The question is which of 10 indium-doped crystals reaches a change in volume per atom of 3.2 %, with a tolerance of 0.1 %. PET-OMAD-S calculations in UPET 0.3.1 test one candidate at a time.

Earlier calculations give the distance to the site's neighbours of each candidate, as listed below.

```
candidate  crystal structure                                                               defect  mean distance to neighbours (Å)
SiGe                      Pm                                           In-doped, cell of 32 atoms                           2.5606
Al4CuRu                 R-3m                                           In-doped, cell of 24 atoms                           2.8139
AlCo2Si2               P-3m1                                           In-doped, cell of 45 atoms                           2.4615
Ti2AlN              P6_3/mmc                                           In-doped, cell of 32 atoms                           2.9186
Cu2ZnSnS4                I-4                                           In-doped, cell of 32 atoms                           2.4895
Na2LiSbO4              P-6m2   In-doped, −1% biaxial strain in the (0001) plane, cell of 32 atoms                           2.0579
La2Mg17             P6_3/mmc                                           In-doped, cell of 38 atoms                           3.2229
CoNiSi4                 R-3m                                           In-doped, cell of 24 atoms                           2.6094
Al2SbAs                P-4m2                                           In-doped, cell of 32 atoms                           2.7028
ZnAl4Pd                 I222  In-doped, −1.2% biaxial strain in the (100) plane, cell of 24 atoms                           2.7351
```

Earlier results for indium-doped crystals show that those with a larger distance to the site's neighbours mostly have a smaller change in volume per atom, and this guides the choice.

1. The search starts with In-doped SiGe, which gives 1.8 %.
2. The result is too low. Next is In-doped AlCo2Si2, whose distance to the site's neighbours is smaller at 2.4615 Å, and it gives 1.5 %.
3. Against expectation, the value for In-doped AlCo2Si2 moves off target. Other factors besides distance to the site's neighbours play a part, and the search goes on. Since the value is too low, In-doped Na2LiSbO4 follows, with its smaller distance to the site's neighbours of 2.0579 Å. The result is 3.2 %.

Its result matches the target of 3.2 % within the tolerance, and the search stops after three runs.